Question: which of 13 crystals of four elements reaches a bulk modulus of 189 GPa, within 6 GPa? Candidates are taken one by one and calculated with PET-OMat-S in UPET 0.3.1. Here are the volumes per atom of all candidates, taken from earlier calculations.

| candidate | structure | volume per atom (Å³) |
|---|---|---|
| Co2Ni2SiGe | P3m1 | 11.217 |
| Ga2AgAsSe2 | I-4m2 | 25.237 |
| GaB5As3P3 | P3m1 | 14.065 |
| Ti3Ni3SiGe2 | P-62m | 13.671 |
| MnInNiCu | P4/mmm | 14.275 |
| Al2Ga3In3Sb8 | P3m1 | 32.512 |
| Fe3CoNiPt | P4mm | 12.302 |
| Sc2FeBiO6 | R3 | 12.520 |
| V2InTlO6 | R3 | 25.406 |
| MgCu2GeTe4 | I-4 | 29.209 |
| NbMoCN | P3m1 | 10.904 |
| Ti4AlSiC2 | P-6m2 | 13.479 |
| Al5CoPt3Ru | Amm2 | 13.840 |

Earlier results for crystals of four elements show that those with a larger volume per atom mostly have a lower bulk modulus. This guides the choice of the next candidate.

We start with MnInNiCu. Its bulk modulus comes out as 118 GPa. Below the target. Next is NbMoCN, with a volume per atom of 10.904 Å³, which is smaller. The calculation gives 304 GPa. Through the last two results a straight line suggests a volume per atom near 12.988 Å³. Sc2FeBiO6, at 12.520 Å³, is the nearest of the remaining candidates and gives 143 GPa. From the last two results, a straight line meets the target at a volume per atom of roughly 12.058 Å³. Among those left, Fe3CoNiPt is nearest with 12.302 Å³, and its result is 185 GPa. So this crystal meets the target 189 GPa, and no further candidates need to be checked.